At what biaxial strain in the (10-10) plane does the strain normal to the plane of Ga2TeS (R-3m) come to 0.44 %? A result within 0.10 % is accepted, and each run is made with LDA in SIESTA 5.4.2. The settings at which a calculation may be performed are restricted to -1, -0.5, +0.5 and +1 %.

First, the calculation is carried out at +0.5 %. The result is -0.47 %. The next setting is fixed by the observation that a crystal that is stretched in a plane usually gets thinner across it. As the present value is too low, the run is made at -0.5 %. It gives 0.49 %.

The required value, 0.44 %, is reproduced within the tolerance, and the search is concluded. Interpolation between the calculated points places exactly 0.44 % at roughly -0.448 %.